Runs in UPET with PET-OMat-S are used to find the biaxial strain in the (001) plane at which the volume per atom of FeTeSe (Pmn2_1) comes to 19.2 Å³, to within 0.1 Å³. No setting other than -1, 0, +1 and +2 % can be run.

A first run is made at 0 %. It gives 18.9 Å³.

The value so far is too low. Since stretching a crystal usually gives it more volume, the next setting is +1 %, on the side this points to. It gives 19.2 Å³. That meets the target of 19.2 Å³ within the tolerance, so no further runs are needed.